Which of 12 yttrium-doped crystals has a change in volume per atom of 2.92 %, within 0.10 %? The change in volume per atom is calculated with r2SCAN in the unnamed plane-wave code, one candidate at a time. Each candidate's distance to the site's neighbours, as found in earlier calculations, appears in the table below.

| candidate | crystal structure | defect | mean distance to neighbours (Å) |
|---|---|---|---|
| Hf2Ti5NbSi8 | Pmm2 | Y-doped, cell of 32 atoms | 3.01 |
| CaB3C3 | R3m | Y-doped, cell of 28 atoms | 2.73 |
| MgO2 | Pa-3 | Y-doped, cell of 48 atoms | 2.25 |
| HfNF | half-Heusler | Y-doped, cell of 48 atoms | 2.32 |
| Zr3HfC4 | Cmmm | Y-doped, −2.4% biaxial strain in the (110) plane, cell of 32 atoms | 2.39 |
| Hf3N4 | I-43d | Y-doped, cell of 28 atoms | 2.41 |
| ZrO2 | P4_2/nmc | Y-doped, cell of 24 atoms | 2.28 |
| SrTiO3 | I4/mcm | Y-doped, cell of 40 atoms | 2.68 |
| Hf4BiAsP2 | P-6m2 | Y-doped, cell of 32 atoms | 2.68 |
| PaN | rock salt | Y-doped, cell of 54 atoms | 2.46 |
| ScNbO4 | P2/c | Y-doped, cell of 24 atoms | 2.25 |
| Mg2Zn3O5 | R-3m | Y-doped, cell of 40 atoms | 2.21 |

For yttrium-doped crystals, earlier results link a larger distance to the site's neighbours to a smaller change in volume per atom in most cases. The choice of the next candidate follows this trend.

Starting with Y-doped ZrO2, the result is 2.03 %. This is too low, so the next candidate has a smaller distance to the site's neighbours: Y-doped Mg2Zn3O5, at 2.21 Å. It gives 4.72 %. To lower the result, a crystal with a larger distance to the site's neighbours is taken: Y-doped MgO2 (2.25 Å). Its result is 2.97 %. This is the crystal that was looked for, and the search stops here.